Which of 10 crystals of two elements has a maximum zone-centre phonon frequency without LO shift of 719.0 cm⁻¹, within 5.0 cm⁻¹? The maximum zone-centre phonon frequency without LO shift is calculated for one candidate at a time with PBE+D3 in VASP.

The table below lists the volume per atom of every candidate, taken from earlier calculations.

```json
[
  {"candidate": "NaBi (P4/mmm)", "volume per atom (Å³)": 27.8},
  {"candidate": "InP (zinc blende)", "volume per atom (Å³)": 25.9},
  {"candidate": "NaI (rock salt)", "volume per atom (Å³)": 32.7},
  {"candidate": "Mg3Bi2 (P-3m1)", "volume per atom (Å³)": 27.6},
  {"candidate": "Mg3As2 (P-3m1)", "volume per atom (Å³)": 20.9},
  {"candidate": "AlN (wurtzite)", "volume per atom (Å³)": 10.5},
  {"candidate": "Al2Cu (antifluorite)", "volume per atom (Å³)": 15.6},
  {"candidate": "NaPb (P4/mmm)", "volume per atom (Å³)": 27.6},
  {"candidate": "AgF (rock salt)", "volume per atom (Å³)": 15.6},
  {"candidate": "KF (rock salt)", "volume per atom (Å³)": 19.5}
]
```

Earlier results for crystals of two elements show that those with a larger volume per atom mostly have a lower maximum zone-centre phonon frequency without LO shift. This guides the choice of the next candidate.

The calculation for Al2Cu, the first candidate, gives 290.5 cm⁻¹. To bring the value up, a crystal with a smaller volume per atom is chosen: AlN, at 10.5 Å³. It gives 720.6 cm⁻¹. Since the value is within the tolerance, this crystal is the answer, and no further crystals need to be checked.